Out of 11 crystals that contain niobium, I want one whose density of states near the Fermi level comes to 0.660 states/eV per atom within 0.030 states/eV per atom. The calculations use AM05 in Quantum ESPRESSO, and I do them for one candidate at a time. The candidates and their volumes per atom, taken from earlier calculations, are listed below.

```
candidate          volume per atom (Å³)
NbRu (CsCl type)                   15.4
NbWC (P3m1)                        13.0
Hf2NbC2N (P3m1)                    11.6
NbRuMo2 (P4/mmm)                   15.3
NbVC2 (R-3m)                        9.9
TiNbC2 (R-3m)                      10.4
NbVMo2 (P4/mmm)                    15.2
TaNbRu2 (P4/mmm)                   15.5
TiNbSi2Ge2 (F222)                  14.8
NbVC2 (P-6m2)                      11.7
NbAlW2 (Heusler)                   15.7
```

I picked the candidate using earlier results for crystals that contain niobium, where the density of states near the Fermi level is mostly higher when the volume per atom is larger.

I began with TiNbSi2Ge2. Its density of states near the Fermi level comes out as 0.276 states/eV per atom. The value lies below the target, which points to a larger volume per atom. The next candidate is NbAlW2, with 15.7 Å³, and it yields 0.864 states/eV per atom. From the last two runs, a straight line reaches the target at a volume per atom of about 15.4 Å³. I took NbRu (15.4 Å³), the nearest one left, and got 1.530 states/eV per atom. The result for NbRu moved away from the target, against the rule of thumb, so volume per atom is not the only factor. I continue the search. Since the result is above the target, I picked a crystal with a smaller volume per atom: NbVMo2, at 15.2 Å³. It gives 0.664 states/eV per atom. This crystal meets the criterion, so I stopped after four runs.